The question here is which of 9 crystals of space group Cmcm has a mean nearest-neighbour distance of 2.72 Å, within 0.02 Å. We calculate the mean nearest-neighbour distance for one candidate at a time, using PBEsol in VASP.

Each candidate's mean atomic mass is already available and is shown in the table.

| candidate | mean atomic mass (u) |
|---|---|
| Sn2IF3 | 70 |
| HfTiSi | 85 |
| WB | 97 |
| VGaS4 | 41 |
| Na2SnO3 | 35 |
| MgTi2O5 | 25 |
| TaSi2 | 79 |
| Pt | 195 |
| GaIn2As3 | 87 |

Earlier results for crystals of space group Cmcm show that those with a higher mean atomic mass mostly also have a larger mean nearest-neighbour distance. We used this to guide the choice of candidates. We start with VGaS4, which gives 2.18 Å. The last result falls short, so we go to WB, where the mean atomic mass is higher (97 u). The calculation gives 2.09 Å. Against expectation, WB took us further from the target. The mean atomic mass is clearly not the only factor, so we keep searching. Since the value is too low, the next choice is Pt, with a higher mean atomic mass of 195 u. Its result is 2.72 Å. This crystal therefore meets the requirement, which completes the search after three runs.